Which biaxial strain in the (10-10) plane gives Li7NbO6 (R3) a minimum direct gap of 3.90 eV, within 0.01 eV, is determined here by calculations with PBE in SIESTA 5.4.2. The crystal structures had been relaxed with PBEsol before these calculations. Runs could be performed at 0, +1, +2 and +3 % and at no other settings.

At 0 %, the first run yields 4.02 eV.

With the first run placed at the extreme end of the range and its result too high, the search could only move in one direction. +2 % was therefore tried next, giving 3.94 eV.

On a straight line through the two latest results, the target falls at about +3.0 %, and the run at +3 %, the nearest available setting, gives 3.89 eV.

Since this is within the tolerance of the target value, the search was complete after three runs.